For Fe7Co4Ni3 (P4/mmm), the pressure giving a maximum atomic spin moment of 3.021 μB within 0.004 μB is located with r2SCAN+rVV10 calculations in the unnamed plane-wave code. The calculations were based on structures previously relaxed with PBEsol. Only 0, 4, 8 and 16 GPa are supported as settings for new runs.

The first run, at 0 GPa, gives 3.050 μB. A result above the target was obtained at the very first setting, which lay at one end of the range. Only one direction was therefore left open, and 4 GPa was run next, giving 3.022 μB. This result lies within the tolerance of the target value, so no further runs were made.